Search among crystals of space group P4mm for a target band gap

Which of 10 crystals of space group P4mm has a band gap of 1.89 eV, within 0.09 eV, is determined with HSE06 in VASP, the band gap being calculated for one candidate at a time. The geometries were taken from an earlier relaxation with r2SCAN. For every candidate, the mean atomic mass is already available, as listed below.

```
candidate    mean atomic mass (u)
K2Cu2TeSe                    68.6
Rb2Cu2TeSe                   84.1
Sr2Au2SeSF2                  89.8
ZnPbS2                       84.2
TiSnPb2O6                    67.7
Na2Cu2TeSe                   63.3
MgCdPb2O4                    76.9
Li2Cu2TeSe                   57.9
BaSrPb2O6                    73.5
ZrTiSn2O6                    47.3
```

Earlier results for crystals of space group P4mm show that a higher mean atomic mass mostly goes with a smaller band gap. This is used to guide the choice.

ZnPbS2 is calculated first and yields 0.00 eV.

The value lies below the target. The next candidate, ZrTiSn2O6, has a lower mean atomic mass (47.3 u) and yields 2.13 eV.

The value lies above the target. The next candidate, Li2Cu2TeSe, has a higher mean atomic mass (57.9 u) and yields 1.77 eV.

The search ends without a match. The mean atomic mass of the wanted crystal is placed between 47.3 u and 57.9 u by the results so far and by the rule that guided the search. None of the candidates not yet tried lies in that range. Closest was Li2Cu2TeSe, at 1.77 eV.